The aim was to find the biaxial strain in the (001) plane for which the volume per atom of Al4AsP3 (Amm2) equals 20.922 Å³ within 0.040 Å³. All runs used GFN1-xTB in tblite 0.8.0. Calculations are available only at the following settings: -3.6, -2.4, -1.2 and 0 %.

The first run, at 0 %, gives 21.422 Å³. Because stretching a crystal usually gives it more volume, a value that is too high indicates on which side the target lies. The next run was therefore made at -1.2 % and yielded 21.177 Å³. From a linear estimate based on the last two runs, the target should be reached near -2.4 %. The run at -2.4 %, the nearest available setting, gives 20.919 Å³. With the target of 20.922 Å³ reproduced within the tolerance, the search is complete.